Finding the share of Hf replaced by Zr at which Hf3Ti3Al2Ni (Amm2) reaches a target lattice parameter c

To answer at which share of Hf replaced by Zr the lattice parameter c of Hf3Ti3Al2Ni (Amm2) reaches 7.585 Å within 0.003 Å, runs with PBEsol in VASP are carried out. Only the settings 0, 33.3, 66.7 and 100 % were available for the runs.

At 0 %, the first run yields 7.563 Å.

Because the opening run already used the outermost setting and came out too low, the search could move in one direction only. The next run used 33.3 %, with the result 7.584 Å.

The tolerance is satisfied at this point, which concludes the search.